Searching crystals of space group R-3m that contain selenium for a wanted minimum direct gap

The question was which of these 13 crystals of space group R-3m that contain selenium has a minimum direct gap of 2.51 eV, give or take 0.09 eV. I ran the candidates one by one with WC in FLEUR. Before these runs, the structures were relaxed with a different method, PBEsol. These are the known mean atomic masses of the candidates:

\begin{tabular}{lr}
\hline
candidate & mean atomic mass (u) \\
\hline
Pb4TeSe3 & 149.2 \\
CdPbSe2 & 119.4 \\
NaInSe2 & 73.9 \\
KYSe2 & 71.5 \\
LiInSe2 & 69.9 \\
BaHgSe2 & 124.0 \\
Pb2TeSe & 155.2 \\
SrPb3Se2S2 & 116.4 \\
Pb5Se2S3 & 129.0 \\
BaPb3Se2S2 & 122.6 \\
Mg2SeS & 39.9 \\
MgZnSe2 & 61.9 \\
MgPbSe2 & 97.4 \\
\hline
\end{tabular}

Earlier results help here. For crystals of space group R-3m that contain selenium, those with a higher mean atomic mass mostly show a smaller minimum direct gap. So the mean atomic mass guides the search.

First up was KYSe2. The result was 2.61 eV.

Too high. Next was MgPbSe2, with a higher mean atomic mass of 97.4 u. The result was 0.82 eV.

From the last two results, a linear estimate suggests a mean atomic mass of about 72.9 u. So I ran NaInSe2, whose mean atomic mass of 73.9 u is closest. That gave 1.20 eV.

The search came up empty after three runs. For a target of 2.51 eV, the results and the search rule say the mean atomic mass should lie between 71.5 u and 73.9 u. No untried candidate does. KYSe2 was the closest, at 2.61 eV.